**Finding the thickness of a hydrogen-capped film with (001) faces that gives Ge (P4_32_12) a chosen band gap**

This search looks for the thickness of a hydrogen-capped film with (001) faces that gives Ge (P4_32_12) a band gap of 2.667 eV. The tolerance is 0.070 eV. Each run uses PBE in VASP. Only 3.6, 5.3, 7.1 and 8.9 Å can be used. Other settings are not available for runs.

The opening run uses 5.3 Å. It yields 1.764 eV. The value is too low. With only one run, the right direction is unclear. The second run, at 7.1 Å, gives 1.429 eV. The last step widened the gap. Reversing to 3.6 Å gives 2.677 eV. The result meets the target of 2.667 eV within the tolerance. The search stops after three runs.